Which of 11 crystals that contain titanium has a mean nearest-neighbour distance of 2.09 Å, within 0.02 Å? We calculate the mean nearest-neighbour distance with PET-MAD-S 1.6 in UPET 0.3.1, one candidate at a time.

The table below gives the known mean atomic mass of each candidate.

```
candidate           mean atomic mass (u)
Ti2VCN2 (P-3m1)                       31
HfTiO4 (I4_1/a)                       48
BaTi2PbS6 (P4/mmm)                    63
Ti2RuMo (P4/mmm)                      73
HfTiNbN3 (I4mm)                       60
Zr5TiN6 (C2/m)                        49
ZrHf2TiN2 (Amm2)                      87
Ti4CN (Cmmm)                          36
ZrTiSi2 (Pmc2_1)                      49
ZrTiS4 (Pc)                           45
ZrTi3Si3Ge (Pm)                       49
```

The choice of candidates draws on earlier results for crystals that contain titanium: within this group, a larger mean nearest-neighbour distance mostly accompanies a higher mean atomic mass.

For ZrTiSi2, our first candidate, the calculation yields 2.53 Å. We are above the target and move to Ti2VCN2, whose mean atomic mass of 31 u is lower. This gives 2.10 Å. The result meets the target of 2.09 Å, so this crystal is the one sought.